The aim was to identify the pressure at which Si (P6_3/mmc) has a minimum direct gap of 1.72 eV, within 0.01 eV. To this end, HSE06 calculations were carried out with Quantum ESPRESSO. The atomic positions and cell parameters had been optimized with PBEsol before these calculations were performed. The search is limited to the values 0, 2, 4 and 8 GPa, at which calculations can be performed.

A value of 1.84 eV resulted from the initial run at 4 GPa. The value was too high. To establish the direction of the change, a further run was carried out at 2 GPa, which gave 1.78 eV. Linear estimation from the last two runs gives approximately 0.0 GPa. The calculation was therefore performed at 0 GPa, the nearest setting available, and gave 1.72 eV. With this value, the target is reproduced within the tolerance, and the search was terminated.